At which share of Hf replaced by Zr does the lattice parameter c of HfS2 (CdI2 type) come to 5.832 Å, within 0.001 Å? This question is answered here with rVV10 calculations in the unnamed plane-wave code. Only the settings 0, 25, 50, 75 and 100 % were available for the runs.

The first run, at 25 %, gives 5.845 Å. This value is higher than the target, and to find out which way to go a second run was made at 0 %, which gives 5.850 Å. From a linear estimate based on the last two runs, the target should be reached at about 90 %. Running at the nearest available setting, 100 %, gives 5.830 Å. As the target is somewhere between the results at 25 % and 100 %, a run at 75 %, between the two, was made next, and the result is 5.835 Å. Neither 75 % nor 100 % meets the tolerance, although the target of 5.832 Å lies between their results and the two settings are neighbours. The closest result is 5.830 Å, from 100 %. Drawing a straight line between both results gives about 90 % for the target.